The band gap of Rb2Se (antifluorite) should reach 1.986 eV, within 0.008 eV. The pressure needed for this is found from PBEsol calculations in Elk. Calculations are available only at the following settings: 0, 0.5, 1 and 2 GPa.

The search begins at 0 GPa, with a result of 1.812 eV. Because the first setting lay at the limit of the range and the value came out too low, only one side is left to search. The run at 1 GPa gives 1.906 eV.

A straight line through the two latest runs gives about 1.85 GPa. Rounded to the nearest setting, 2 GPa, the run yields 1.981 eV. With this value inside the tolerance, the search is complete after three runs.